The aim here is to find the biaxial strain in the (110) plane at which the volume per atom of LaCo2SiGe (I4mm) equals 16.03 Å³ to within 0.02 Å³. The calculations use PBEsol as implemented in CP2K. Calculations are available only at -2.25, -1.5, -0.75 and 0 %.

A first calculation at 0 % yields 16.32 Å³. It is known that stretching a crystal usually gives it more volume. Given a result that is too high, the search continued with -0.75 %, which gave 16.17 Å³. A straight line through the last two runs reaches the target at about -1.45 %. The nearest available setting is -1.5 %, which gives 16.03 Å³. This satisfies the tolerance around the target 16.03 Å³, and the search concludes after three runs.